# Search for a target bulk modulus among crystals that contain sodium

The aim was to find which of 11 crystals that contain sodium has a bulk modulus of 199.1 GPa, within 4.0 GPa. Candidates were calculated one after another using PBEsol in Quantum ESPRESSO 7.5. Previous calculations give the mean nearest-neighbour distance of all candidates. They are summarised in the table that follows.

| candidate | structure | mean nearest-neighbour distance (Å) |
|---|---|---|
| KNaTaNbO6 | Pmmm | 2.141 |
| NaAuSe | P6_3/mmc | 2.771 |
| NaAuTe | P6_3/mmc | 2.924 |
| Na2Mg2CS | P4mm | 2.444 |
| Cs3NaI4 | Pm-3m | 3.724 |
| K3NaH4 | Pm-3m | 2.712 |
| Na3CaYTe4 | P-43m | 2.996 |
| Na8Se3O | Pm-3m | 2.684 |
| Na2O | antifluorite | 2.388 |
| NaSbN2 | R-3m | 2.253 |
| NaLi3Cl4 | Pm-3m | 2.619 |

The search is guided by a trend seen in earlier results for crystals that contain sodium. In these, a larger mean nearest-neighbour distance is mostly accompanied by a lower bulk modulus. The first calculation, for Na2Mg2CS, gave 44.2 GPa. Since the value was below the target, we chose a crystal with a smaller mean nearest-neighbour distance. The choice was KNaTaNbO6, at 2.141 Å, which gave 198.8 GPa. It is therefore the crystal that was looked for. The search required two runs.